### Finding a target formation energy among crystals that contain lanthanum

We look among 11 crystals that contain lanthanum for one with a formation energy of −3.3135 eV/atom, within 0.1000 eV/atom. The formation energy is calculated with MACE-MPA-0 in MACE, one candidate after another. For each candidate, the volume per atom is already known from earlier calculations, and we list it below.

```
candidate,volume per atom (Å³)
LaTi2AgO6 (P4/mmm),12.064
La2ZrPbO6 (R32),17.349
LaAlAsP (P3m1),28.398
Ba2Na3LaO6 (P4/mmm),18.109
LaSe (rock salt),28.383
KLaTiO4 (P4/nmm),14.624
NaLaZrHfO6 (I-4),13.714
Sr3LaSi8 (C222),22.335
La3Al2GaO9 (P-3m1),11.380
LaIr2 (cubic Laves),19.408
Sr2LaNbO6 (P4/mmm),16.528
```

To guide the choice, we rely on earlier results for crystals that contain lanthanum: in these, a larger volume per atom is mostly found together with a higher formation energy.

Starting with Sr3LaSi8, we obtain a formation energy of −0.4321 eV/atom. This is too high, so the next candidate should have a smaller volume per atom. We take La3Al2GaO9, with a volume per atom of 11.380 Å³, and obtain −3.2334 eV/atom. This is close enough to the target of −3.3135 eV/atom, so this is the crystal we set out to find.